# Searching crystals of space group Fmmm for a chosen effective hole mass

This entry searches 9 crystals of space group Fmmm for an effective hole mass of 1.43 mₑ. A deviation of 0.05 mₑ is accepted. Each candidate is calculated in turn with r2SCAN in VASP 6.6.1.

The band gap of every candidate is known from earlier calculations. It is listed below.

| candidate | band gap (eV) |
|---|---|
| Cs2Pb2Br3Cl3 | 2.111 |
| Cs2PdPt2Se4 | 0.994 |
| PdPt3S4 | 0.372 |
| Ca5Mg3C16 | 2.285 |
| HfSiGe2Sn4O16 | 2.125 |
| Ca3Mg5C16 | 2.273 |
| Rb2Pt3S4 | 1.607 |
| Rb2Pt3Se4 | 1.255 |
| Cs2AgAuBr2Cl4 | 0.611 |

The choice of candidate follows a rule for crystals of space group Fmmm. In earlier results, a larger band gap mostly came with a larger effective hole mass.

1. First, Cs2AgAuBr2Cl4 is calculated. It gives 0.32 mₑ.
2. This is below the target. The next candidate should have a larger band gap. The choice is Cs2Pb2Br3Cl3 (2.111 eV), which gives 0.20 mₑ.
3. The result for Cs2Pb2Br3Cl3 moved away from the target. This runs against the rule of thumb. So the band gap is not all that counts. The search goes on. A result that is too low calls for a larger band gap. The candidate Ca5Mg3C16 has 2.285 eV. It yields 1.54 mₑ.
4. The linear estimate from the last two results is a band gap of roughly 2.271 eV. Ca3Mg5C16, with 2.273 eV, is the closest of those left, and its result is 1.45 mₑ.

With 1.45 mₑ, Ca3Mg5C16 lies within the tolerance. The search is complete after four runs.